Our goal is a mean nearest-neighbour distance of 2.54 Å, within 0.01 Å, and the candidates are 10 crystals that contain selenium. Each is calculated separately with LDA using SIESTA. Each candidate's mean atomic mass, known beforehand, appears in the table that follows.

| candidate | structure | mean atomic mass (u) |
|---|---|---|
| FePdAs2Se2 | P2_1 | 78.34 |
| Sb4Te5Se | C2/m | 120.40 |
| RuSe2 | Pnnm | 86.34 |
| MgHgSe2 | R3m | 95.71 |
| Ge2Sn2TeSe3 | Pm | 93.40 |
| WSnSe4 | Pmn2_1 | 103.07 |
| Mg6SeS5 | P3m1 | 32.09 |
| Mg2SeS | F-43m | 39.91 |
| MgTiSe3 | R-3 | 61.82 |
| MgCdSe2 | R3m | 73.66 |

The choice of candidates is guided by what earlier results show for crystals that contain selenium, namely that those with a higher mean atomic mass mostly have a larger mean nearest-neighbour distance.

The first candidate is Sb4Te5Se, and its mean nearest-neighbour distance comes out as 3.01 Å. Since the value lies above the target, we turn to a crystal with a lower mean atomic mass, namely Mg2SeS with 39.91 u, and obtain 2.48 Å. That result is too low, so a crystal with a higher mean atomic mass comes next: MgTiSe3, whose mean atomic mass is 61.82 u. It gives 2.54 Å. With that, the search is over, since this crystal matches the target within the tolerance after three runs.